**Finding the biaxial strain in the (0001) plane that gives MoS2 (R3m) a chosen strain normal to the plane**

We want to find the biaxial strain in the (0001) plane at which MoS2 (R3m) has a strain normal to the plane of 0.871 %, within 0.090 %. To find it, we use calculations with SevenNet-l3i5+D3(BJ), carried out in SevenNet 0.13.0. Calculations are available only at the following settings: -1.5, -0.75, +0.75 and +1.5 %.

The search begins at −0.75 %, where the result is 0.421 %. The value so far is too low. Since a crystal that is stretched in a plane usually gets thinner across it, the next setting should lie on the side this indicates, so we try −1.5 %. It gives 0.853 %. The search therefore ends after two runs, since the result is within the tolerance.